Which of the crystals of three elements has the wanted maximum zone-centre phonon frequency without LO shift

Among 15 crystals of three elements, one with a maximum zone-centre phonon frequency without LO shift of 217 cm⁻¹, within 30 cm⁻¹, is wanted. Calculations with SevenNet-0 in SevenNet treat one candidate at a time. The table below lists the mean atomic masses of the candidates, which are already known.

```
candidate  structure  mean atomic mass (u)
Al6P5N          C222                    28
TaNb4N5         R-3m                    62
Al2NiPt       I4/mmm                    77
Zr2HfN3        P-3m1                    67
VMoH              Cm                    49
ScAlO3           R3m                    24
MgSiO3          C2/m                    20
CdSnS2        P4/mmm                    74
Y4As3F3         P2/m                    64
LaAuSi        I4_1md                   121
Sc3Ga2N5        C2/m                    34
NbCo2Ru       P4/mmm                    78
K2SeO          P-6m2                    43
NiSb2O6        P-31m                    44
K2AgF4          Cmmm                    37
```

Among crystals of three elements, a higher mean atomic mass has in earlier results mostly gone together with a lower maximum zone-centre phonon frequency without LO shift. The search draws on this tendency.

Starting with TaNb4N5, we obtain 601 cm⁻¹. The value lies above the target. A higher mean atomic mass is called for, and Al2NiPt, at 77 u, gives 312 cm⁻¹. Through the two latest results we draw a straight line, which meets the target near a mean atomic mass of 82 u. We take NbCo2Ru, with 78 u, and obtain 199 cm⁻¹. The result falls within the tolerance around the target. This crystal is therefore the one looked for, found after three runs.